Choosing the thickness of a hydrogen-capped film with (110) faces that gives SiGe (zinc blende) its target band gap

Find the thickness of a hydrogen-capped film with (110) faces that brings the band gap of SiGe (zinc blende) to 1.056 eV within 0.030 eV. Calculations use PW91+SOC in GPAW 26.7.0. Before these calculations, the structures were relaxed with PBEsol. The runs are restricted to 5.9, 7.9, 9.8 and 11.8 Å, and no other settings are available.

Run 1 at 11.8 Å: 0.975 eV. Since the first run was already at an end of the range and came out too low, all remaining settings lie on one side. 9.8 Å is next and gives 1.075 eV. That lies within the tolerance, and the search is complete after two runs.